The question was at which strain along [010] under uniaxial stress the volume per atom of ZrHfO4 (Pc) comes to 11.179 Å³, within 0.006 Å³. We answered it with PBEsol calculations in GPAW 26.7.0. The accessible settings are restricted to 0, +0.8, +1.6 and +2.4 %.

The first run, at 0 %, gave 11.099 Å³.

So far the result is too low. It is known that stretching a crystal usually gives it more volume. The search therefore moves to +1.6 %. There the value is 11.182 Å³.

This lies within the tolerance of the target value. No further runs are needed.

Between the runs, the value of 11.179 Å³ would be reached at roughly +1.542 %.